The question here concerns MgGeO3 (Cmcm): for what biaxial strain in the (010) plane is its strain normal to the plane equal to −0.410 %, within 0.080 %? I address it with r2SCAN, as implemented in the unnamed code. The available data are limited to the settings -2, -1, +1 and +2 %.

The first run, at −1 %, gives 0.426 %. The value so far is too high. Since a crystal that is stretched in a plane usually gets thinner across it, I move to +2 %, which gives −0.825 %.

From the last two runs, a linear estimate puts the target at roughly +1.0 %. At +1 %, the nearest available setting, the result is −0.417 %. With this result inside the tolerance, no further runs are needed. The search took three runs.